It is to be found which of 11 crystals that contain germanium reaches a band gap of 4.21 eV to within 0.20 eV. For this, r2SCAN calculations in GPAW 26.7.0 are run on one candidate at a time.

The following table lists the mean nearest-neighbour distance of the candidates, taken from earlier calculations.

\begin{tabular}{lrr}
\hline
candidate & structure & mean nearest-neighbour distance (Å) \\
\hline
Si2Ge & Imm2 & 2.373 \\
ZnCdGe2P4 & I-4 & 2.366 \\
SiGeN2O & Cc & 1.699 \\
Ge4Se3S & P4/mmm & 2.741 \\
NbGe & zinc blende & 2.521 \\
LuAuGe & P6\_3mc & 2.726 \\
SiGe3 & Cm & 2.408 \\
Ge8Te5Se3 & Cm & 2.717 \\
ZrGeO4 & P4/nbm & 1.859 \\
Ge8Se5S3 & C2/m & 2.738 \\
Ge2SnTe2Se & P3m1 & 2.821 \\
\hline
\end{tabular}

In choosing candidates, use is made of earlier results for crystals that contain germanium, in which a smaller band gap was mostly found where the mean nearest-neighbour distance was larger. A first calculation was made for SiGeN2O, giving 4.54 eV. The last result lies above the target, which points to a crystal with a larger mean nearest-neighbour distance. ZrGeO4, at 1.859 Å, produces 4.13 eV. The result matches the target, 4.21 eV, and this crystal is accepted. The search is completed after two runs.